## Adjusting the biaxial strain in the (001) plane to set the density of Sn2P2O7 (P2_1/c)

We seek the biaxial strain in the (001) plane at which Sn2P2O7 (P2_1/c) has a density of 4.355 g/cm³, to within 0.005 g/cm³, and determine it with LDA calculations in CP2K. Calculations are available only at the following settings: -1.5, -1, -0.5 and 0 %.

The first run, at −1.5 %, gives 4.426 g/cm³. It helps here to recall that stretching a crystal usually lowers its density. The value obtained so far is too high, so the next run uses −1 %, on the side this indicates, and yields 4.392 g/cm³. By a linear estimate from the two latest runs the target lies at about −0.46 %, so the next run is made at −0.5 %, the nearest setting available. It gives 4.356 g/cm³. This is close enough to the target, and no further run is needed.